Calculations with VASP 6.6.1, using PBEsol, are employed to determine the biaxial strain in the (001) plane at which the minimum optical phonon frequency of IrO2 (rutile) equals 160 cm⁻¹ to within 1 cm⁻¹. Calculations are, however, available only at -1.5, -0.75, 0, +0.75 and +1.5 %, so the answer must be drawn from these settings alone.

We begin at 0 %, which gives 172 cm⁻¹. To learn how the value responds, a second calculation is carried out at +1.5 %, the first having come out too high. It yields 179 cm⁻¹.

The last step went the wrong way, so the next run is at -1.5 %, on the other side. It gives 159 cm⁻¹. This agrees with the target of 160 cm⁻¹ to within the tolerance, and the search ends after three runs. An interpolation between the calculated points puts the exact value of 160 cm⁻¹ at roughly -1.385 %.